Step by step: reaching a chosen mean nearest-neighbour distance in AgBr (rock salt) by changing the share of Br replaced by I

Using PBEsol in ABINIT, we calculate the mean nearest-neighbour distance of AgBr (rock salt) at several settings of the share of Br replaced by I, looking for the one that gives 2.8954 Å within 0.0040 Å. Runs are available at 0, 25, 50, 75 and 100 % and at no other settings.

Starting at 0 %, the calculation returns 2.8382 Å.

The value from the first run, made at the end of the range, is too low. The remaining settings all lie on one side, so 25 % comes next. It yields 2.8835 Å.

That was a step the right way but too small. Going on to 75 % gives 2.9632 Å.

With the target between the runs at 25 % and 75 %, the natural next step is 50 %. There we obtain 2.9027 Å.

None of the available settings gives a result within the tolerance. The target of 2.8954 Å falls between the results for 25 % and 50 %, which are neighbours. The closest is 50 %, with 2.9027 Å. Linear interpolation between the two results suggests the target would be met at about 40 %.